### The search for a given refractive index at 589 nm among crystals with the cubic perovskite structure

The question considered here is which of 13 crystals with the cubic perovskite structure reaches a refractive index at 589 nm of 2.0 to within 0.1. Calculations in VASP 6.6.1 with PBEsol address it, candidate by candidate. The minimum direct gap of each candidate is known from earlier calculations and is listed in the following table.

| candidate | minimum direct gap (eV) |
|---|---|
| NaCdF3 | 4.37 |
| ZrGeO3 | 1.79 |
| PbTiO3 | 1.56 |
| CsCdF3 | 4.34 |
| KCdF3 | 4.65 |
| LaAlO3 | 3.52 |
| HfPbO3 | 2.39 |
| KTaO3 | 2.70 |
| LaYO3 | 2.04 |
| GeSiO3 | 2.38 |
| SrSiO3 | 3.60 |
| TiGeO3 | 2.07 |
| SrGeO3 | 0.97 |

The choice of candidates draws on earlier results for crystals with the cubic perovskite structure, which indicate that a larger minimum direct gap mostly goes together with a lower refractive index at 589 nm.

As the first candidate, SrGeO3 is calculated, yielding a refractive index at 589 nm of 2.2.

This value is too high, so a crystal with a larger minimum direct gap is considered next: PbTiO3, whose minimum direct gap is 1.56 eV. It gives 3.4.

The result for PbTiO3 moved away from the target, contrary to the rule of thumb, which shows that the minimum direct gap is not the only factor. To lower the result, a candidate with a larger minimum direct gap is selected, namely SrSiO3 (3.60 eV). It yields 2.0.

This crystal is therefore the one that was sought, and the search ends after three runs.